We look for the pressure that brings the mean nearest-neighbour distance of TaNb2CN2 (C2/m) to 2.1993 Å, with a tolerance of 0.0010 Å, using PBE calculations in VASP 6.6.1. Calculations are possible at 0, 4, 8 and 12 GPa, but not at any setting in between.

The first run, at 0 GPa, gives 2.2069 Å. The current value is too high, and pressure usually brings the atoms closer together. This points towards 8 GPa, where the result is 2.1905 Å. A linear estimate from the last two runs puts the target at about 3.7 GPa. The nearest setting we can use is 4 GPa, giving 2.1988 Å. That is within the tolerance, so the search finishes after three runs.